At which strain along [0001] under uniaxial stress does the minimum direct gap of GaAlAs2 (R3m) come to 1.36 eV, within 0.03 eV? This is determined with HSE06@PBE in GPAW. Prior to these calculations, the structures were relaxed with PBEsol. Computations were restricted to -4.5, -3, -1.5 and 0 %.

We start at -4.5 %, which gives 1.07 eV. With the first run at an end of the range and its value too low, the remaining candidates all lie on one side. -3 % comes next and yields 1.27 eV. The step was in the right direction but too short. Going further, to -1.5 %, gives 1.44 eV. The target of 1.36 eV falls between the results for -3 % and -1.5 %, two adjacent settings, and no available setting reaches it within tolerance. The closest run is -1.5 %, giving 1.44 eV. Straight-line interpolation puts the target at roughly -2.2 %.